At what biaxial strain in the (001) plane does the density of PdIrSi2 (Pmn2_1) come to 9.691 g/cm³, within 0.030 g/cm³? Calculations with PBE in SIESTA provide the answer. I could run the calculations only at the following settings: -3, -1.5, 0, +1.5 and +3 %.

A first run at 0 % resulted in 9.995 g/cm³. The last result was too high, and because stretching a crystal usually lowers its density, the following run used +1.5 %. It returned 9.830 g/cm³.

From a straight line through the previous two runs, I estimated about +2.8 %. The nearest setting available was +3 %, where the value came out as 9.675 g/cm³. This falls within the tolerance, and the search was complete.